Locating the pressure at which Al3Ga4InSb8 (R3m) attains a target lattice parameter c

We determine the pressure at which the lattice parameter c of Al3Ga4InSb8 (R3m) reaches 85.06 Å to within 0.10 Å, using PBE+D4 calculations in CP2K 2026.2. No settings other than 0, 1, 2 and 4 GPa were included in the calculations.

An initial run at 1 GPa yields 85.32 Å.
The result to date is too high. It is established that pressure usually shortens the lattice parameters, so the search continues with 4 GPa, for which a value of 84.00 Å is obtained.
A straight line through the last two runs reaches the target at approximately 1.6 GPa. The nearest available setting, 2 GPa, gives 84.84 Å.
The target of 85.06 Å is bracketed by the neighbouring settings 1 GPa and 2 GPa, but both results lie outside the tolerance. The best available setting is 2 GPa, which gives 84.84 Å, and a straight-line interpolation puts the target at approximately 1.5 GPa.